### Finding a suitable transverse speed of sound among crystals of the Cu3Au type

Which of 13 crystals of the Cu3Au type has a transverse speed of sound of 2.41 km/s, within 0.05 km/s? To answer this, we calculate the transverse speed of sound with PBEsol in the unnamed plane-wave code, one candidate at a time. The table below lists the volume per atom of each candidate, taken from earlier calculations.

```
candidate	volume per atom (Å³)
FePd3	14.02
LaIn3	26.01
Ag3Au	16.69
AgMo3	15.37
NiCu3	11.03
Co3Pt	11.75
InPt3	15.92
MnPt3	14.53
Th3Sc	29.04
Ni3Pd	11.54
Zn3Ni	12.43
YPt3	16.77
Mg3Cd	21.32
```

Since earlier results for crystals of the Cu3Au type show that a larger volume per atom mostly goes with a lower transverse speed of sound, we can use the volume per atom to guide the choice.

We begin with Ag3Au. Its transverse speed of sound comes out as 1.66 km/s. Below the target: a smaller volume per atom is needed, and NiCu3, at 11.03 Å³, gives 2.55 km/s. A linear estimate from the two most recent results suggests a volume per atom of roughly 11.92 Å³. The closest candidate left is Co3Pt, at 11.75 Å³, which yields 2.94 km/s. The rule of thumb does not hold for Co3Pt, whose result lies further from the target. Clearly more than the volume per atom counts here, and we continue. Since the value lies above the target, we turn to InPt3, whose volume per atom is larger at 15.92 Å³. It gives 2.04 km/s. Joining the last two results with a straight line points to a volume per atom near 14.21 Å³. The closest remaining candidate is FePd3, at 14.02 Å³, which yields 2.67 km/s. A straight line through the last two results puts the target at a volume per atom of about 14.80 Å³. Of the remaining candidates, MnPt3 comes nearest, with 14.53 Å³, and gives 2.39 km/s. With this result the search ends: this crystal is the one that was looked for.